For AlSb (zinc blende), the biaxial strain in the (111) plane is sought at which the density comes to 4.119 g/cm³ (within 0.010 g/cm³). The runs use PBEsol in VASP. Only the settings 0, +1.5, +3 and +4.5 % are available for runs.

The first run, at 0 %, gives 4.210 g/cm³. So far the value is too high, and stretching a crystal usually lowers its density. Hence the next run uses +1.5 %. Result: 4.120 g/cm³. That is within the tolerance. The search stops here, after two runs.